The question is which of 9 crystals of space group Pmmn reaches a maximum zone-centre phonon frequency without LO shift of 179.88 cm⁻¹, give or take 10.00 cm⁻¹. Each candidate gets its own SevenNet-0 calculation in SevenNet 0.13.0.

Here is the volume per atom of each candidate, from earlier calculations:

```
candidate,volume per atom (Å³)
PtRu5,14.3
NiPd,13.3
ZnSnO2,14.8
ScInN2,12.2
HfTiN2,10.7
NiCu2Sn,13.7
AlSb,23.8
NiAg2Sn,17.2
NiPd2Sn,15.5
```

Looking at earlier results for crystals of space group Pmmn, we see that a larger volume per atom usually comes with a lower maximum zone-centre phonon frequency without LO shift. That tells us where to look. First up is ZnSnO2: 446.85 cm⁻¹. The value being too high, the search turns to AlSb, which has a larger volume per atom (23.8 Å³). Its calculated value is 179.72 cm⁻¹. This crystal fits, and the search ends after two runs.